# Search for a chosen density among crystals of space group Cm

Calculations with PBEsol in VASP search 8 crystals of space group Cm for a density of 3.28 g/cm³, within 0.10 g/cm³. One candidate is calculated at a time.

For all candidates, the mean atomic mass is known in advance. The values are as follows.

```
candidate   mean atomic mass (u)
Ge2Sb2Te5                 114.09
Al8Si3C3                   24.01
Al5GaSb4P2                 62.80
Ga2Cd3SnO8                 51.67
Sn2Sb2Se5                  97.31
GaIn2N3                    56.90
Sc2HfSiO7                  37.13
Al2GaAsN2                  37.77
```

Among crystals of space group Cm, a higher mean atomic mass mostly goes with a higher density, according to earlier results. The search made use of this.

The first calculation, for GaIn2N3, gives 6.73 g/cm³.

This is too high. A crystal with a lower mean atomic mass is next. This is Al8Si3C3, with a mean atomic mass of 24.01 u. It gives 2.68 g/cm³.

A linear estimate from the last two results gives a mean atomic mass of about 28.88 u. The closest remaining crystal is Sc2HfSiO7, at 37.13 u. Its result is 4.77 g/cm³.

Of the values computed in three runs, the one for Al8Si3C3 (2.68 g/cm³) came closest. By those results and the search rule, the wanted crystal should have a mean atomic mass between 24.01 u and 37.13 u. No untried candidate falls there, so the search ends without a result.